At which strain along [010] under uniaxial stress does the density of LiTaGeO5 (C2/c) come to 5.52 g/cm³, within 0.01 g/cm³? Calculations with PBEsol in VASP 6.6.1 answer this. Keep in mind that calculations are possible at -1.2, 0, +1.2 and +2.4 % only.

The search begins at 0 %, which gives 5.61 g/cm³. So far the result is too high, and it is known that stretching a crystal usually lowers its density. The search therefore continues with +2.4 % and obtains 5.52 g/cm³. The target of 5.52 g/cm³ is now met within the tolerance, and the search is complete.